At what shear strain between [100] and [001] does the mean nearest-neighbour distance of TiSnPb2O6 (Pmm2) reach 2.0370 Å, within 0.0004 Å? Calculations with MACE-MPA-0 in MACE were used to find out. Calculations are available only at the following settings: 0, +1.12, +2.25 and +3.38 %.

Starting from 0 %, the first result is 2.0677 Å. The first run sat at one end of the available settings and its value came out too high. That leaves only the settings on one side, so the next run uses +2.25 %, which gives 2.0379 Å. The change went the right way but too little. Pushing on to +3.38 % gives 2.0368 Å. That meets the target within the tolerance, which ends the search after three runs. An interpolation between the runs puts the point where the value equals 2.0370 Å at about +3.17 %.